We want the share of In replaced by Sc at which InN (zinc blende) has a volume per atom of 15.16 Å³, within 0.06 Å³. To find it, runs are made with PBEsol in VASP. The choice of settings is limited to 0, 25, 50, 75 and 100 %, and no further values can be calculated.

The search starts at 0 %. The result there is 15.52 Å³.

With the first setting already at the limit of the range and its result too high, every remaining candidate lies on one side. Next in line is 25 %, with a result of 15.17 Å³. That is close enough to the target to count, and the search ends here.